### Selection by bulk modulus from crystals of the CdI2 type

Which of 8 crystals of the CdI2 type has a bulk modulus of 70.03 GPa, within 2.00 GPa? Bulk modulus is calculated for one candidate at a time with PBE+D3(BJ) in VASP.

Table: formation energy per candidate, from earlier calculations.

```
candidate  formation energy (eV/atom)
PtSe2                          -0.382
CdCl2                          -1.184
MgBr2                          -1.734
TiTe2                          -0.701
VS2                            -0.985
NiTe2                          -0.269
TaS2                           -1.153
NbS2                           -1.142
```

Earlier results for crystals of the CdI2 type show that those with a higher formation energy mostly have a higher bulk modulus. This guides the choice of candidates. The first candidate is CdCl2. Its bulk modulus is 21.66 GPa. Since the value is below the target, PtSe2 is chosen for its higher formation energy (-0.382 eV/atom). Result: 70.34 GPa. Search complete: this crystal meets 70.03 GPa.